WSi2 (I4/mmm): the shear strain between [100] and [001] that gives a chosen mean nearest-neighbour distance

The mean nearest-neighbour distance of WSi2 (I4/mmm) is to be brought to 2.574 Å, within 0.001 Å, by choosing the shear strain between [100] and [001]. The calculations use the unnamed code with HSE06. Calculations can be done at 0, +1.8, +3.6 and +5.4 % and at no other setting.

The first value, obtained at 0 %, is 2.581 Å. A value that is too high at the outermost setting leaves a single direction open. The search therefore continues with +1.8 % and obtains 2.577 Å.

The last two runs, joined by a straight line, point to about +3.2 %. At +3.6 %, the nearest setting available, the result is 2.573 Å. This is within the tolerance, and the search ends.